This section determines the strain along [010] under uniaxial stress at which the volume per atom of Ni3Pt (Pmmm) reaches 12.161 Å³, within 0.004 Å³. The question is answered by calculations with PET-OMat-S in UPET. Results can be obtained at 0, +0.8, +1.6 and +2.4 %, and at no other settings.

The starting point is +1.6 %, which gives 12.192 Å³.

It is known that stretching a crystal usually gives it more volume. As the value at this stage is too high, the search proceeds to +0.8 %, which gives 12.163 Å³. This agrees with the target within the tolerance, so no further calculation is required.